## Finding the strain along [111] under uniaxial stress that gives GePb (zinc blende) a chosen uniaxial stress

For GePb (zinc blende) we are looking for the strain along [111] under uniaxial stress that gives a uniaxial stress of −0.635 GPa, with a tolerance of 0.100 GPa. The calculations use LDA in VASP. The list of possible settings is short: -1.6, -0.8, +0.8 and +1.6 %. Nothing outside that list can be run.

The first run is at −1.6 %, and it gives −1.250 GPa.

The result is too low. It helps to recall that more stretching needs more tensile stress. Following that, we try −0.8 %, which gives −0.622 GPa. That is within the tolerance of the target, so the search ends here.